## Crystals of space group Pmm2 and their minimum direct gaps: finding a match

We have 8 crystals of space group Pmm2 and want one whose minimum direct gap is 1.46 eV, plus or minus 0.10 eV. One candidate at a time, we calculate it with r2SCAN in GPAW. Each candidate's formation energy is already known from earlier calculations, and the table shows them.

```
candidate	formation energy (eV/atom)
KAlTeS	-1.03
ZrTiGe2O6	-2.35
CdHgSeS	-0.52
ZrTiPb2O6	-2.62
KScTi2O6	-3.22
BaHf2PbO6	-3.19
NaAlTeS	-1.02
ZrTiSn2O6	-2.52
```

For crystals of space group Pmm2, the formation energy and the minimum direct gap have mostly moved in opposite directions in earlier results: a higher formation energy, a smaller minimum direct gap. That tells us where to look next.

So we try CdHgSeS first, and the minimum direct gap is 0.37 eV.

We're under the target, so the next candidate should have a lower formation energy. KAlTeS has -1.03 eV/atom, and it comes out at 0.77 eV.

Too low. We go to a lower formation energy and take ZrTiGe2O6, whose formation energy is -2.35 eV/atom. That gives 2.47 eV.

We've now done three runs, and it's worth stepping back. The pattern in the results, together with the search rule, points to a formation energy between -2.35 eV/atom and -1.03 eV/atom. When we check the candidates we haven't run yet, none of them has a value there. So we stop here without a match, and the closest result remains 0.77 eV for KAlTeS.